# Volume per atom of HgF2 (fluorite) as a function of pressure

We sought the pressure at which the volume per atom of HgF2 (fluorite) reaches 14.01 Å³ within 0.06 Å³, using PBEsol calculations in Quantum ESPRESSO. Calculations are available only at the following settings: 0, 2.5, 5 and 10 GPa.

The search started at 0 GPa with a result of 14.21 Å³. Because pressure lowers the volume per atom, a value that is too high indicates on which side the target lies. The next run was therefore made at 2.5 GPa and yielded 13.89 Å³. The search ends without a setting that meets the tolerance. The target of 14.01 Å³ falls between the results obtained at 0 GPa and 2.5 GPa, which are adjacent among the available settings. The nearest value, 13.89 Å³, belongs to 2.5 GPa. A straight line between the two results would reach the target at about 1.6 GPa.